Screening crystals of three elements for a chosen value of formation energy

I looked for a crystal among 11 crystals of three elements whose formation energy is −1.56 eV/atom, allowing 0.08 eV/atom either way, using PBE in VASP 6.6.1 on one candidate at a time. Earlier calculations give the following mean nearest-neighbour distance for the candidates:

```
candidate,structure,mean nearest-neighbour distance (Å)
Na2SeO,P31m,2.11
Ta2NbP3,Pmc2_1,2.49
MoPbO4,Cmmm,2.01
AlMoN2,P6_3/mmc,2.10
Li3VF6,R-3,1.94
Cd2SnS3,I4/mmm,2.73
PbZrO3,Pnma,2.21
Na3SbSe4,I-43m,2.74
Mg3CdO4,P-4m2,2.02
LiScS2,R3m,2.40
TaWSi2,R-3m,2.53
```

For crystals of three elements, earlier results suggest that the formation energy is mostly higher when the mean nearest-neighbour distance is larger. I pick the next candidate with this in mind.

I start with Na3SbSe4, which gives −0.73 eV/atom. The result is too high. Next is Ta2NbP3, whose mean nearest-neighbour distance is smaller at 2.49 Å, and it gives −0.51 eV/atom. Ta2NbP3 did not behave as the rule of thumb predicts and moved the value away from the target. I conclude that the mean nearest-neighbour distance is not everything and continue. To bring the value down I go to a smaller mean nearest-neighbour distance: PbZrO3 at 2.21 Å gives −2.50 eV/atom. Going by a straight line through the last two results, the target lies near a mean nearest-neighbour distance of 2.34 Å. The closest remaining candidate is LiScS2, at 2.40 Å, which gives −1.52 eV/atom. The result is close enough to −1.56 eV/atom, which makes this the crystal I was after.